## Setting the biaxial strain in the (0001) plane to reach a chosen band gap in WMoSe2S2 (P3m1)

At which biaxial strain in the (0001) plane does the band gap of WMoSe2S2 (P3m1) come to 0.280 eV? We accept results within 0.030 eV. The calculations use rSCAN in GPAW. The relaxation of the structures was done beforehand, with PBE+D3(BJ). The runs are limited to 0, +1.5, +3 and +4.5 %.

We begin with a run at 0 %. It gives 0.811 eV. The search started at one end of the range, and the result was too high. That leaves only the settings on one side. I chose +3 % for the next run. The result was 0.481 eV. From the last two runs, a straight line puts the target near +4.8 %. We use +4.5 %, which is nearest. This gives 0.260 eV. This result is within the tolerance. The search took three runs in total.